Problem: which of 12 films that contain cadmium has a band gap of 1.45 eV within 0.08 eV? The band gap is calculated one candidate at a time with PBEsol in the unnamed code. Known mean nearest-neighbour distance of the candidates (earlier calculations):

| candidate | crystal structure | film | mean nearest-neighbour distance (Å) |
|---|---|---|---|
| CdPbSeS(11-20) | R3m | 4.2 Å | 2.57 |
| MgCd5SeS5(10-10) | P31m | 6.2 Å | 2.46 |
| InCdAgSe3(010) | Cm | 10.7 Å | 2.57 |
| ZnCd2HgO4(11-20) | P3m1 | 6.9 Å | 2.02 |
| CdSO4(100) | Pmn2_1 | 9.8 Å | 1.61 |
| Zn2CdSe2S(11-20) | P3m1 | 4.0 Å | 2.34 |
| Cd4TeS3(11-20) | R-3m | 5.8 Å | 2.69 |
| CdHgTeSe(11-20) | R3m | 4.5 Å | 2.62 |
| Cd4PbS5(010) | C2/m | 7.8 Å | 2.55 |
| Cd2TeSe(11-20) | P3m1 | 13.3 Å | 2.65 |
| BaCd2As2(10-11) | P-3m1 | 10.4 Å | 2.77 |
| Cd6TeS5(100) | C2 | 12.6 Å | 2.51 |

In earlier results for films that contain cadmium, the band gap mostly falls as the mean nearest-neighbour distance rises: a larger mean nearest-neighbour distance goes with a smaller band gap. The candidates are chosen accordingly.

Starting with CdPbSeS(11-20), the calculated band gap is 1.66 eV.

Too high. Next: Cd2TeSe(11-20), with a larger mean nearest-neighbour distance (2.65 Å). Result: 1.11 eV.

A linear estimate gives about 2.60 Å for the mean nearest-neighbour distance required. Among the candidates not yet calculated, CdHgTeSe(11-20) is closest at 2.62 Å. Its result is 1.48 eV.

The tolerance is met, and this crystal is the one looked for. The search took three runs.